## Search of crystals with the zinc-blende structure for a crystal of given elastic constant C12

The aim is to find, among 10 crystals with the zinc-blende structure, a crystal with an elastic constant C12 of 31.6 GPa, to within 2.0 GPa. Each candidate is calculated in turn with CHGNet 0.3.0 in the chgnet package. Known volumes per atom from earlier calculations, one per candidate:

```json
[
  {"candidate": "TlAs", "volume per atom (Å³)": 31.58},
  {"candidate": "MgTe", "volume per atom (Å³)": 34.44},
  {"candidate": "GeSn", "volume per atom (Å³)": 30.43},
  {"candidate": "ZnS", "volume per atom (Å³)": 20.21},
  {"candidate": "AlP", "volume per atom (Å³)": 20.93},
  {"candidate": "MgS", "volume per atom (Å³)": 23.05},
  {"candidate": "InSb", "volume per atom (Å³)": 36.65},
  {"candidate": "CdSe", "volume per atom (Å³)": 29.87},
  {"candidate": "GeC", "volume per atom (Å³)": 12.21},
  {"candidate": "InAs", "volume per atom (Å³)": 29.60}
]
```

Within crystals with the zinc-blende structure, earlier results link a larger volume per atom to a lower elastic constant C12 in most cases. I let this steer the search.

The search begins with CdSe, with an elastic constant C12 of 44.0 GPa. That is too high, so I turn to a crystal with a larger volume per atom: TlAs, at 31.58 Å³. It gives 30.6 GPa. This crystal fits the requirement. Search complete.